Target: a volume per atom of 10.6 Å³ within 0.6 Å³, among 10 crystals of three elements. Each candidate is calculated in turn with PET-MAD-S 1.6 in UPET.

Already known for all candidates is the mean atomic mass:

| candidate | mean atomic mass (u) |
|---|---|
| Zn3Te2Se (Imm2) | 88 |
| Hf3TiO8 (P2/m) | 59 |
| AlCuAu2 (I-4m2) | 121 |
| Cd3Br4F2 (I4/mmm) | 77 |
| Al4CuIr (I422) | 61 |
| Sr3PbF8 (Cmmm) | 52 |
| MgZn4S5 (R3m) | 45 |
| ZnSiN2 (P2_1/c) | 30 |
| ZrTi2N3 (P-3m1) | 38 |
| Cu2PF (P-4m2) | 44 |

For crystals of three elements, earlier results link a higher mean atomic mass mostly to a larger volume per atom. The search uses this to choose candidates.

First candidate: Al4CuIr, giving 15.1 Å³. Too high. Next is Cu2PF, whose mean atomic mass is lower at 44 u, giving 13.9 Å³. To bring the value down, ZnSiN2 with a lower mean atomic mass (30 u) is calculated next: 10.8 Å³. This crystal meets the target 10.6 Å³ within the tolerance and ends the search after three runs.